# Search for the share of Li replaced by Na that gives LiH (rock salt) a target mean nearest-neighbour distance

The search concerns LiH (rock salt): which share of Li replaced by Na gives a mean nearest-neighbour distance of 2.01 Å, within 0.02 Å? It is carried out with PW91 in ABINIT. Calculations are possible at 0, 25, 50, 75 and 100 % and at no other setting.

The first run is made at 50 %. Result: 2.25 Å. This lies above the target. For a second point, the run at 100 % gives 2.43 Å. The last change moved away from the target, so the other side is tried: at 25 %, 2.15 Å is obtained. The last change moved toward the target without reaching it. At 0 %, further along, 2.01 Å is obtained. With this, the target of 2.01 Å is matched within the tolerance. The search ends here.